I searched 9 crystals that contain zirconium for a longitudinal speed of sound of 7.3 km/s, with a tolerance of 0.1 km/s, calculating one candidate at a time with MACE-MPA-0 in MACE 0.3.16. Here are the candidates with their known mean atomic mass:

| candidate | structure | mean atomic mass (u) |
|---|---|---|
| ZrNiGe2 | P4/nmm | 73.79 |
| ZrHf2CN2 | I4/mmm | 81.37 |
| Zr2MoN3 | I4/mmm | 53.40 |
| NaNdZr2O6 | Fm-3m | 44.57 |
| Zr2HfVN4 | Cmmm | 58.49 |
| Zr2WMoSi8 | C222 | 57.24 |
| ZrHf2VN4 | P3m1 | 69.40 |
| ZrNiSi2 | P4/mmm | 51.52 |
| Zr3CN2 | C2/m | 52.28 |

For crystals that contain zirconium, earlier results show that those with a higher mean atomic mass mostly have a lower longitudinal speed of sound, so I used that to guide the choice. The first candidate is Zr3CN2, and its longitudinal speed of sound comes out as 8.2 km/s. Since the value is too high, the next choice is ZrHf2VN4, whose mean atomic mass is higher at 69.40 u. The result is 6.4 km/s. Linearly, the last two results point to a mean atomic mass of about 60.84 u. The nearest remaining crystal is Zr2HfVN4 with 58.49 u. It comes out at 6.7 km/s. To bring the value up, Zr2MoN3 is chosen for its lower mean atomic mass (53.40 u). Result: 7.3 km/s. So this is the crystal I was looking for.